# Setting the minimum direct gap of LiTaO3 (R3c) by biaxial strain in the (0001) plane

Sought here is the biaxial strain in the (0001) plane at which LiTaO3 (R3c) attains a minimum direct gap of 5.99 eV, within 0.01 eV, as calculated with PBEsol0 in the unnamed code. The crystal structures were relaxed with PBEsol before these calculations. Only the following settings are available for the runs: -1.2, 0, +1.2 and +2.4 %.

The search begins at +1.2 %, which gives 6.03 eV. One run leaves the direction open, and the value is too high. The second run, at 0 %, gives 6.08 eV. Drawing a straight line through the last two results puts the target near +2.2 %, so the next run is at +2.4 %. It gives 5.97 eV. Although 5.99 eV lies between the results for +1.2 % and +2.4 %, two neighbouring settings, neither is within the tolerance, and the search stops without a match. The nearer is +2.4 %, giving 5.97 eV. Linear interpolation between them reaches the target at about +2.0 %.